Question: at which strain along [010] under uniaxial stress does the volume per atom of WMo3N4 (C2/m) reach 9.76 Å³, within 0.02 Å³? We answer this with PBEsol calculations in VASP 6.6.1. Only the settings -3, -1.5, 0, +1.5 and +3 % are available for runs.

We start at 0 %. The result is 9.84 Å³.

So far the result is too high. From physics, stretching a crystal usually gives it more volume. The next setting is chosen on the side this points to. −1.5 % gives 9.77 Å³. This matches 9.76 Å³ within the tolerance. No further runs are needed.